For ScAl2InN4 (P3m1), we search for the pressure that brings the mean nearest-neighbour distance to 1.9396 Å. A result within 0.0010 Å counts as a match. The method is r2SCAN, and the program is the unnamed code. The runs are limited to 0, 3, 6 and 9 GPa.

At 0 GPa, the first run gives 1.9587 Å. The result was too high, so the setting had to change. From physics, pressure usually brings the atoms closer together. This points to 6 GPa, which gave 1.9393 Å. So the target of 1.9396 Å is met within the tolerance. It took two runs.